The question here is which of 12 crystals of space group R3c has a formation energy of -1.536 eV/atom, within 0.100 eV/atom. I calculated the formation energy for one candidate at a time with MACE-MPA-0 in MACE.

Below, each candidate is listed with its mean atomic mass, which is already known.

```
candidate,mean atomic mass (u)
LiNbSe3,67.4
CuGeSe3,74.6
ScInO3,41.6
DyGaO3,56.0
GaInTe3,113.5
SrTiO3,36.7
ZrCdO3,50.3
YScO3,36.4
ZnSnO3,46.4
MgHfO3,50.2
CuSnO3,46.1
AlInO3,38.0
```

For crystals of space group R3c, earlier results indicate that the formation energy is mostly higher where the mean atomic mass is higher. I chose the candidates accordingly.

I began with SrTiO3, which gave -3.298 eV/atom.

The value was too low. LiNbSe3 has a higher mean atomic mass (67.4 u) and gave -0.736 eV/atom.

I estimated the required mean atomic mass at about 57.8 u with a straight line through the last two points. DyGaO3, at 56.0 u, was the closest match left and gave -2.835 eV/atom.

I found no crystal that meets the target of -1.536 eV/atom. Judging by the values obtained and by the rule used to choose candidates, the sought crystal would have a mean atomic mass from 56.0 u to 67.4 u. None of the candidates not yet computed lies in this interval. Of those computed, LiNbSe3 came closest, with -0.736 eV/atom.